Among 12 crystals that contain aluminium, the aim is to find one whose Young's modulus is 62.8 GPa, within 9.0 GPa. Each candidate is calculated in turn with PET-MAD-S 1.6 using UPET 0.3.1.

Earlier calculations give the volume per atom of each candidate, as listed below.

```json
[
  {"candidate": "ScAl4InN6 (C2/m)", "volume per atom (Å³)": 9.531},
  {"candidate": "AlIn5As2P4 (Cm)", "volume per atom (Å³)": 25.660},
  {"candidate": "AlGaBiSb (Pmm2)", "volume per atom (Å³)": 30.677},
  {"candidate": "Al3InB2N6 (P3m1)", "volume per atom (Å³)": 9.759},
  {"candidate": "AlGa3InAs5 (Imm2)", "volume per atom (Å³)": 23.920},
  {"candidate": "AlGaBAs3 (P3m1)", "volume per atom (Å³)": 19.759},
  {"candidate": "Zr10AlGaSi6 (P-31m)", "volume per atom (Å³)": 18.521},
  {"candidate": "AlInSbP (Cm)", "volume per atom (Å³)": 27.232},
  {"candidate": "Zn2Al3InSe8 (C2)", "volume per atom (Å³)": 24.926},
  {"candidate": "AlGa4N5 (I-4)", "volume per atom (Å³)": 11.180},
  {"candidate": "ScAlGa2N4 (P-42m)", "volume per atom (Å³)": 11.878},
  {"candidate": "CaAl2 (P6/mmm)", "volume per atom (Å³)": 22.460}
]
```

The choice is guided by a trend seen in earlier results for crystals that contain aluminium: those with a larger volume per atom mostly show a lower Young's modulus.

For the first candidate, AlInSbP, the result is 74.0 GPa.

The result is above the target. The next candidate, AlGaBiSb, has a larger volume per atom of 30.677 Å³ and gives 65.1 GPa.

That matches the target of 62.8 GPa, and the search stops with this crystal.